## Which of the crystals of space group P4/nmm meets a target density?

This study searches 10 crystals of space group P4/nmm for a density of 4.7 g/cm³ within 0.1 g/cm³. Each candidate is evaluated in turn with PW91 as implemented in GPAW 26.7.0.

The table below lists the previously known mean atomic mass of each candidate.

```
candidate  mean atomic mass (u)
SrClF                        47
KZn2Ga2                      62
BaClF                        64
BaZn2Ga2                     82
SnClF                        58
PbClF                        87
SrZn2Ga2                     72
CaClF                        32
WO3                          58
CaZn2Ga2                     62
```

Among crystals of space group P4/nmm, previous calculations show that a higher mean atomic mass generally accompanies a higher density. The selection is informed by this correlation. For the first candidate, CaZn2Ga2, the calculated density is 5.3 g/cm³. With the value too high, a lower mean atomic mass is sought, and SnClF (58 u) is selected. It returns 4.8 g/cm³. This crystal therefore meets the criterion of 4.7 g/cm³, and the search concludes after two runs.